Si3GeSnC3 (C2): the biaxial strain in the (001) plane that gives a chosen volume per atom

This search looks for the biaxial strain in the (001) plane that gives Si3GeSnC3 (C2) a volume per atom of 14.565 Å³, within 0.040 Å³. All runs use PET-OMAD-S in UPET 0.3.1. The choice is limited to 0, +1.5, +3 and +4.5 %. Runs at other settings are not possible.

The first run is at +3 %. It gives 14.304 Å³. Stretching a crystal usually gives it more volume. The value so far is too low. So +4.5 % is tried next. It gives 14.585 Å³. This lies within the tolerance. The search ends.